Which of 11 crystals that contain lead has a formation energy of -1.1217 eV/atom, within 0.0900 eV/atom? We calculate the formation energy for one candidate at a time with WC in SIESTA. The following table gives the known mean atomic mass for each candidate.

\begin{tabular}{lrr}
\hline
candidate & structure & mean atomic mass (u) \\
\hline
BaCa2PbS & P4/mmm & 91.3 \\
ScTaPb2O6 & P4/mmm & 73.6 \\
SrZr2PbO6 & I-42m & 57.3 \\
Pb3Te2S & P-3m1 & 151.5 \\
GePbSeS & Pmm2 & 97.7 \\
TiNbPb2O6 & P4/mmm & 65.1 \\
TiTaPb2O6 & P4/mmm & 73.9 \\
Pb4TeSe3 & Cmmm & 149.2 \\
Ba2SnPbO6 & Fm-3m & 69.7 \\
TiVPb2O6 & P4/mmm & 60.9 \\
SnPb3O & Pm-3m & 151.3 \\
\hline
\end{tabular}

Earlier results for crystals that contain lead suggest a rule. Those with a higher mean atomic mass mostly show a higher formation energy, and this steers the choice.

The search begins with SnPb3O, which gives -0.3798 eV/atom. Since the value is above the target, the next choice is Pb4TeSe3, whose mean atomic mass is lower at 149.2 u. The result is -0.5559 eV/atom. This is too high, so the next candidate has a lower mean atomic mass: GePbSeS, with 97.7 u. It gives -0.3987 eV/atom. With GePbSeS the result got worse, contrary to the rule of thumb. This shows that the mean atomic mass is only a rough guide. We continue. We need a lower value and therefore a lower mean atomic mass. The next candidate, Ba2SnPbO6 (69.7 u), yields -2.0200 eV/atom. The last two results, joined by a straight line, point to a mean atomic mass near 85.2 u. Running BaCa2PbS, whose mean atomic mass of 91.3 u is the nearest among those left, gives -1.1498 eV/atom. This is the crystal the search was looking for.